### Finding the strain along [001] under uniaxial stress that gives NiSi (Pmmn) the wanted mean nearest-neighbour distance

Goal: find the strain along [001] under uniaxial stress that brings the mean nearest-neighbour distance of NiSi (Pmmn) to 2.2950 Å within 0.0060 Å, using r2SCAN calculations in VASP. Only the following settings can be run: -4.5, -3, -1.5 and 0 %.

My first setting was 0 %, which gives 2.3304 Å. The value so far is too high. Since stretching a crystal usually moves its atoms apart, I moved to -1.5 %, which gave 2.2940 Å. That meets the target within tolerance. I ended the search after two runs.